The aim is to find the share of Lu replaced by Ti for which LuN (rock salt) has a mean nearest-neighbour distance of 2.22 Å, with a tolerance of 0.01 Å. Each run is a calculation with PBEsol in ABINIT. Results can be looked up for the settings 0, 25, 50, 75 and 100 %, but not for any intermediate setting.

The search begins with a run at 25 %. The result is 2.29 Å. The result is above the target. A single run does not tell us the direction, so a second one follows at 50 %, giving 2.22 Å. This is within the tolerance, so the search stops here.